# Finding the strain along [11-20] under uniaxial stress that gives Al2GaInO6 (R3) the wanted density

The target is a density of 5.64 g/cm³ for Al2GaInO6 (R3), within 0.01 g/cm³. I varied the strain along [11-20] under uniaxial stress and calculated each setting with MACE-MPA-0 in MACE. Any run would have to use one of -3, -1.5, 0, +1.5 and +3 %.

Starting at 0 %, I got 5.57 g/cm³. The current value is too low. The relevant fact here is that stretching a crystal usually lowers its density. Following it, the next setting is -1.5 %. That run gives 5.60 g/cm³. A linear estimate through the last two runs points to about -3.5 %. -3 % is the nearest setting available, and it gives 5.63 g/cm³. That is within the tolerance, so the search stops here.